To find the strain along [0001] under uniaxial stress at which the uniaxial stress of Ga2CS (R3m) comes to -1.7 GPa within 0.3 GPa, we ran PBE calculations in VASP 6.6.1. Runs were only possible at -2, -1, +1 and +2 %.

The first run, at -1 %, gave -1.1 GPa.
Because more stretching needs more tensile stress and the last result was too high, the next setting followed directly: -2 %. Its run gave -2.4 GPa.
Neither -2 % nor -1 % gave a result within the tolerance, although -1.7 GPa lay between their results and no setting exists between them. The nearer one was -1 %, at -1.1 GPa. Interpolating linearly gave roughly -1.5 % for the target.